We want to find the isotropic strain at which the band gap of AlN (wurtzite) comes to 3.66 eV, to within 0.04 eV, and use PBEsol calculations in the unnamed code for this purpose. The calculations can only be run at the following settings: 0, +0.6, +1.2, +1.8, +2.4 and +3 %.

A first calculation at 0 % yields 4.09 eV. Since the first run, made at the end of the range, gave a value that was too high, every setting that could lower it lies on the same side. We take +0.6 % next and find 3.94 eV. Drawing a straight line through the last two results, we expect the target near +1.72 %. We run the closest available setting, +1.8 %, and obtain 3.64 eV. This result is close enough to the target of 3.66 eV, and the search stops after three runs.